Which of 9 crystals of three elements has a longitudinal speed of sound of 6.2 km/s, within 0.1 km/s? We answer this by calculating the longitudinal speed of sound with SevenNet-l3i5 in SevenNet, one candidate after the other. For each candidate, the mean nearest-neighbour distance is already available from earlier calculations. The values are as follows.

| candidate | structure | mean nearest-neighbour distance (Å) |
|---|---|---|
| Y2ZnPt | P4/mmm | 3.056 |
| AlAgTe2 | R-3m | 2.897 |
| CoNiPt4 | P4/mmm | 2.598 |
| Ga5AsP4 | Imm2 | 2.388 |
| Cs2MoCl6 | Fm-3m | 2.704 |
| Ca2AuO3 | C2/m | 2.178 |
| Pt2SeS | P4/mmm | 2.592 |
| Zr3Si3N8 | R3 | 1.825 |
| Pb2SeS | R-3m | 3.039 |

The search is guided by a trend seen in earlier results for crystals of three elements. Those with a larger mean nearest-neighbour distance mostly have a lower longitudinal speed of sound. First up is Pt2SeS, with a result of 3.9 km/s. The result is below the target. We move to a crystal with a smaller mean nearest-neighbour distance, Ca2AuO3 at 2.178 Å, and obtain 4.6 km/s. The target lies above this result, so the search continues with Zr3Si3N8, which has a smaller mean nearest-neighbour distance of 1.825 Å. It yields 7.3 km/s. For a target of 6.2 km/s, the results so far and the search rule place the required mean nearest-neighbour distance between 1.825 Å and 2.178 Å. None of the candidates not yet tried has a mean nearest-neighbour distance in that window, so the search ends without a match after three runs. The best result was 7.3 km/s, found for Zr3Si3N8.